### Finding a target minimum direct gap in crystals that contain silver

We search 11 crystals that contain silver for one with a minimum direct gap of 0.38 eV, within 0.07 eV. Each candidate is calculated separately with HSE06 in the unnamed code. All crystal structures had been relaxed with r2SCAN before these calculations.

Each candidate's mean atomic mass is given here:

```
candidate           mean atomic mass (u)
AgSi2P3 (Imm2)                      42.8
BeAg2SnSe4 (I-4)                    82.4
CdCuAgSnSe4 (I-4)                   89.8
MgAg2SnSe4 (I-42m)                  84.3
VAgO3 (Fd-3m)                       41.4
Zn2AlAgSe4 (I-42m)                  72.7
AgNbO3 (Fd-3m)                      49.8
GaAgTe2 (I-42d)                    108.2
InAgHg2Te4 (I-42m)                 141.8
CdAg2GeTe4 (I-42m)                 113.9
GaAgSe2 (I-42d)                     83.9
```

Earlier results show a trend for crystals that contain silver. A higher mean atomic mass usually comes with a smaller minimum direct gap. We choose candidates with this in mind.

1. We calculate MgAg2SnSe4 first and get 1.02 eV.
2. Too high. Next is CdAg2GeTe4, whose mean atomic mass is higher, at 113.9 u. The result is 0.53 eV.
3. This is too high, so we pick a crystal with a higher mean atomic mass: InAgHg2Te4, at 141.8 u. It gives 0.44 eV.

This crystal is the one we were looking for.